A search was made for the thickness of a film with (110) faces at which the band gap of ZnTe (zinc blende) equals 1.457 eV to within 0.050 eV, using PBEsol as implemented in GPAW 26.7.0. The atomic positions and cell shapes had been optimized beforehand with PBE. Calculations are available only at 4.4, 8.7, 13.1 and 17.5 Å, so the search is confined to these settings.

The value obtained at 4.4 Å, the starting point, is 2.295 eV. With the first run placed at one end of the range of settings and its result too high, the remaining candidates all lay on one side, and the following run, at 8.7 Å, gave 1.700 eV. Continuing in the same direction, the calculation at 17.5 Å gives 1.360 eV. The target lies between the results at 8.7 Å and 17.5 Å, so the next calculation is made at 13.1 Å, between them. It gives 1.479 eV. This lies within the tolerance, and the search ended there.

In the table below, the runs described above appear in the sequence in which they were performed.

| thickness (Å) | band gap (eV) |
|---|---|
| 4.4 | 2.295 |
| 8.7 | 1.700 |
| 17.5 | 1.360 |
| 13.1 | 1.479 |